**Minimum direct gap across crystals with the rock-salt structure: finding a crystal with a set value**

Using FLEUR and PBEsol, the minimum direct gap of 12 crystals with the rock-salt structure is calculated candidate by candidate until one reaches 2.8 eV within 0.1 eV. Before these calculations, all structures were relaxed with a different method, PBE. For every candidate, the mean atomic mass is known in advance:

| candidate | mean atomic mass (u) |
|---|---|
| TlI | 165.6 |
| RbCl | 60.5 |
| KCl | 37.3 |
| SrS | 59.8 |
| CaTe | 83.8 |
| SrSe | 83.3 |
| TlCl | 119.9 |
| GaN | 41.9 |
| PbSe | 143.1 |
| KF | 29.0 |
| KBr | 59.5 |
| TlBr | 142.1 |

Since earlier results for crystals with the rock-salt structure show that a higher mean atomic mass mostly comes with a smaller minimum direct gap, the mean atomic mass serves as a guide.

To start, we take PbSe, which gives 0.4 eV.

As the value falls short of the target, the next candidate should have a lower mean atomic mass. This is RbCl, at 60.5 u, which gives 4.7 eV.

A straight line through the last two results puts the target at a mean atomic mass of about 97.0 u. Of the remaining candidates, CaTe (83.8 u) comes nearest and gives 2.6 eV.

Drawing a straight line through the last two points suggests a mean atomic mass of roughly 81.6 u. We take SrSe, with 83.3 u, and obtain 2.7 eV.

Since this crystal meets the target, the search is complete after four runs.